The target is a transverse strain of -0.25 % for NbW (Cmmm), within 0.06 %. The setting to vary is strain along [010] under uniaxial stress. Each run uses PBEsol in the unnamed code. The settings at which a calculation may be performed are restricted to -1.5, -0.75, +0.75 and +1.5 %.

The search begins at -1.5 %. There the value is 0.58 %. So far the result was too high. It is known that a crystal that is stretched in one direction usually shrinks across it. That pointed to -0.75 % as the next setting. The run gave 0.28 %. The last two runs give a straight line. That line hits the target at roughly +0.58 %. So the next run is at +0.75 %. It yields -0.27 %. This result is within the tolerance. In total the search used three runs.